Which biaxial strain in the (001) plane gives HBr (Cmc2_1) an effective hole mass of 1.13 mₑ, within 0.01 mₑ? We address this with r2SCAN+D3(BJ) calculations in VASP 6.6.1. Calculations are available only at -2.4, -1.2, 0, +1.2 and +2.4 %.

The initial setting is 0 %. It yields 1.23 mₑ. The result lies above the target. A second run at +1.2 % is needed to find the direction. It yields 1.27 mₑ. A linear estimate places the target near -3.0 %. The closest available setting is -2.4 %. The run gives 1.14 mₑ. At -2.4 %, we obtain 1.14 mₑ. This satisfies the target of 1.13 mₑ.